# A target work function among films with (010) faces that contain phosphorus

For 9 films with (010) faces that contain phosphorus, the question is which one has a work function of 5.038 eV, give or take 0.030 eV. The work function of each candidate is calculated in turn with PBE in VASP.

Earlier calculations give the mean nearest-neighbour distance for every candidate, as listed here.

| candidate | crystal structure | film | mean nearest-neighbour distance (Å) |
|---|---|---|---|
| NbVP2(010) | Imm2 | 8.2 Å | 2.412 |
| CoReP(010) | Pnma | 7.6 Å | 2.251 |
| Ni2PI(010) | Cm | 3.7 Å | 2.216 |
| MoAsP(010) | Cmc2_1 | 5.8 Å | 2.425 |
| Mo2AsP(010) | Pmc2_1 | 19.2 Å | 2.459 |
| TiMoP2(010) | Imm2 | 5.0 Å | 2.398 |
| Ni3P2Cl2(010) | C2/m | 4.7 Å | 2.213 |
| ZrP2(010) | Pnma | 3.5 Å | 2.353 |
| NbMnP(010) | Pnma | 5.4 Å | 2.413 |

Within films with (010) faces that contain phosphorus, earlier results point to a smaller work function for those with a larger mean nearest-neighbour distance, in most cases. This serves as a guide in the search.

Starting with MoAsP(010), the calculation gives 4.781 eV. Since the value is below the target, a candidate with a smaller mean nearest-neighbour distance is chosen: ZrP2(010), at 2.353 Å. Its result is 4.483 eV. Contrary to the rule of thumb, ZrP2(010) took the value further from the target. Clearly mean nearest-neighbour distance does not decide everything, and the search continues. With the result too low, CoReP(010) follows, having a smaller mean nearest-neighbour distance of 2.251 Å. It gives 5.039 eV. With this result, the search has found its crystal.